The question is which of 10 crystals that contain gallium has a volume per atom of 11.595 Å³, within 0.600 Å³. I calculated candidates one at a time using PBEsol in Quantum ESPRESSO 7.5.

For each candidate the mean atomic mass is already known and given here.

```
candidate            mean atomic mass (u)
Al4Ga3InO12 (R3)                       31
Ga2PN (R3m)                            46
ScGaN2 (P4/nmm)                        36
GaIn3N4 (P-4m2)                        59
ZnGa2Te4 (I-4)                        102
GaBSb2 (P-4m2)                         81
KGa3 (Fm-3m)                           62
Al2Ga3Sb3As2 (Imm2)                    78
GaSbP2 (R3m)                           63
Ti4Ga2CN (P-3m1)                       45
```

In earlier results for crystals that contain gallium, the volume per atom is mostly larger when the mean atomic mass is higher. This trend guides the choice.

The search starts at Ga2PN, whose volume per atom is 15.550 Å³. Since the result is above the target, I picked ScGaN2, with a lower mean atomic mass of 36 u. Its result is 10.365 Å³. Too low. I moved to Ti4Ga2CN, whose mean atomic mass is higher at 45 u, and got 12.997 Å³. After three runs, the search ends without a match. Going by the results so far and the rule I used to pick candidates, the crystal I am after should have a mean atomic mass between 36 u and 45 u, but none of the untried candidates falls in that range. The closest I got was ScGaN2, at 10.365 Å³.